I go through 12 crystals of space group I4/mmm that contain palladium one by one, calculating the minimum optical phonon frequency with EAM in LAMMPS 22 Jul 2025, until one is within 3.00 cm⁻¹ of 148.37 cm⁻¹.

Earlier calculations give the following mean nearest-neighbour distance for the candidates:

| candidate | mean nearest-neighbour distance (Å) |
|---|---|
| Fe2PdPt | 2.619 |
| Ag3Pd | 2.846 |
| Cu3Pd | 2.614 |
| Ni3Pd | 2.571 |
| AlPd7 | 2.750 |
| CoNi2Pd | 2.575 |
| Ag5Pd3 | 2.819 |
| Fe3Pd4Pt | 2.661 |
| FeNi2Pd | 2.579 |
| Au5Pd3 | 2.834 |
| Fe3Pd2 | 2.507 |
| Au3Pd | 2.850 |

For crystals of space group I4/mmm that contain palladium, earlier results suggest that the minimum optical phonon frequency is mostly lower where the mean nearest-neighbour distance is larger. I pick candidates on that basis.

I begin with Ag5Pd3 and get 72.52 cm⁻¹.

Too low. I switch to a smaller mean nearest-neighbour distance, choosing Ni3Pd at 2.571 Å: 161.18 cm⁻¹.

Linear estimate: a mean nearest-neighbour distance of about 2.607 Å. Among the remaining crystals Cu3Pd comes closest at 2.614 Å. It gives 147.01 cm⁻¹.

This is the crystal I was looking for, and the search ends after three runs.